At which thickness of a hydrogen-capped film with (110) faces does the minimum direct gap of Ge (diamond) reach 0.826 eV, within 0.080 eV? This is answered with PBE+D3(BJ) calculations in CP2K. The available settings are 4, 8, 12.1 and 16.1 Å. Runs at other values are not possible.

The first run, at 16.1 Å, gives 0.623 eV.

Next run: 12.1 Å, which gives 0.853 eV. It was chosen because the first run used a setting at one end of the range and gave too low a value, so all remaining candidates lie on one side.

With this, the target 0.826 eV is met within the tolerance. The search is complete.